The question addressed here is at which pressure the Young's modulus of LiZnP (half-Heusler) reaches 172 GPa, within 2 GPa, and it is answered by PBEsol calculations in VASP. Calculations are available only at 0, 3, 6 and 12 GPa, so the answer can be given only in terms of these settings.

The search begins at 0 GPa, where the calculation yields 131 GPa.

With the first run at one end of the range producing a value that was too low, only settings lying on one side were left to examine. Of these, 6 GPa came next, and the result was 156 GPa.

From a straight line through the last two results, the target should be reached at about 9.8 GPa, and the run at the nearest available setting, 12 GPa, yields 172 GPa.

This lies within the tolerance of the target, and the search therefore ends here.